We sought the share of Rb replaced by Cs at which the mean nearest-neighbour distance of RbH (rock salt) reaches 3.06 Å, within 0.01 Å, using PBEsol calculations in VASP. Runs are available at 0, 25, 50, 75 and 100 % and at no other settings.

A calculation at 25 % gives a value of 3.02 Å. The value is too low. A further run at 0 % was needed to determine the direction of the trend, and gives 2.96 Å.

A linear estimate based on the last two points places the target near 42 %. We therefore ran at 50 %, the closest setting available, and obtained 3.06 Å. With the target of 3.06 Å now matched within the tolerance, the search ends after three runs.